# Screening crystals of the NiAs type for a wanted density of states at the Fermi level

Target: a density of states at the Fermi level of 0.554 states/eV per atom, within 0.008 states/eV per atom, for one of 9 crystals of the NiAs type. Calculations are done one at a time with PBE in VASP.

The mean atomic mass, already known, is listed for each candidate:

```
candidate  mean atomic mass (u)
GeSn                      95.67
InSb                     118.29
RhSn                     110.81
RhPb                     155.06
VC                        31.48
SiSn                      73.40
GeSb                      97.19
VN                        32.47
NiTe                      93.15
```

Guide for the choice: in earlier results for crystals of the NiAs type, a higher mean atomic mass mostly comes with a lower density of states at the Fermi level.

First candidate: GeSn, with a density of states at the Fermi level of 0.465 states/eV per atom. To bring the value up, SiSn is chosen (mean atomic mass 73.40 u, lower). Result: 0.513 states/eV per atom. The result lies below the target. The next candidate therefore has a lower mean atomic mass: VN, at 32.47 u, which gives 0.553 states/eV per atom. Close enough to 0.554 states/eV per atom, so this crystal is the answer. Stopped after three runs.